## Setting the density of Li2La2Ti3O10 (I4/mmm) by varying the pressure

The density of Li2La2Ti3O10 (I4/mmm) depends on the pressure. Runs with PBEsol in VASP 6.6.1 are used to find where it comes to 5.3 g/cm³, within 0.1 g/cm³. Runs can only be done at 0, 4, 8, 12 and 16 GPa. Nothing in between is available.

A first run at 0 GPa gives a value of 5.1 g/cm³. We know that pressure raises the density. With the value so far too low, the next setting to try is 8 GPa. It gives 5.5 g/cm³. A straight line through the two latest runs crosses the target at about 4.0 GPa. The run at 4 GPa, nearest to this, gives 5.3 g/cm³. This meets the tolerance, which ends the search after three runs.